For TiO2 (P4_2/mnm), we look for the biaxial strain in the (100) plane at which the maximum zone-centre phonon frequency without LO shift comes to 785 cm⁻¹, allowing a deviation of 2 cm⁻¹. Each run uses PBEsol in VASP 6.6.1. Calculations are available only at the following settings: -2.4, -1.2, 0, +1.2 and +2.4 %.

We begin at 0 % and obtain 794 cm⁻¹.
This is too high. With one point we cannot tell which way to go, so a second run is made at -1.2 %. It gives 801 cm⁻¹.
From a linear estimate based on the last two results, the target lies near +1.5 %. At +1.2 %, the closest setting, the result is 785 cm⁻¹.
Here the result meets the target within the tolerance, and the search is complete after three runs.